Among 8 crystals with the Heusler structure, one with a minimum optical phonon frequency of 155 cm⁻¹ is wanted, to within 4 cm⁻¹. The minimum optical phonon frequency is obtained for each candidate in turn with r2SCAN, using VASP.

Values of the mean nearest-neighbour distance for all candidates, obtained in earlier calculations, are collected in the table below.

| candidate | mean nearest-neighbour distance (Å) |
|---|---|
| MnAlFe2 | 2.526 |
| FeNi2Si | 2.429 |
| Sr2AuAs | 3.298 |
| MnNi2Sb | 2.611 |
| Ba2AuAs | 3.455 |
| Ca2AuAs | 3.131 |
| Mg2AuAs | 2.885 |
| Ba2AgSb | 3.605 |

Earlier results for crystals with the Heusler structure show that those with a larger mean nearest-neighbour distance mostly have a lower minimum optical phonon frequency. This trend, which holds for crystals with the Heusler structure, guides the choice of candidates.

1. The first candidate is Ca2AuAs, with a minimum optical phonon frequency of 69 cm⁻¹.
2. The result is below the target, which points to a crystal with a smaller mean nearest-neighbour distance. FeNi2Si, whose mean nearest-neighbour distance is 2.429 Å, gives 163 cm⁻¹.
3. On a straight line through the two latest results, the target corresponds to a mean nearest-neighbour distance of about 2.489 Å. Among the remaining candidates MnAlFe2 is nearest, with 2.526 Å. Its value is 154 cm⁻¹.

This is the crystal sought, as its value is close enough to 155 cm⁻¹.